Finding the share of As replaced by P at which Al5Sb2As3 (C2) reaches a set volume per atom

Goal: a volume per atom of 24.9 Å³ for Al5Sb2As3 (C2), within 0.1 Å³, by adjusting the share of As replaced by P. All runs use MACE-MPA-0 in MACE 0.3.16. Only the following settings can be used for a run: 0, 33.3, 66.7 and 100 %.

At 100 %, the first calculation yields 23.8 Å³. Because the first run, at the end of the range, gave a value that was too low, I could only move in one direction. I chose 33.3 % and obtained 25.0 Å³. This result is close enough to the target of 24.9 Å³, and I end the search after two runs.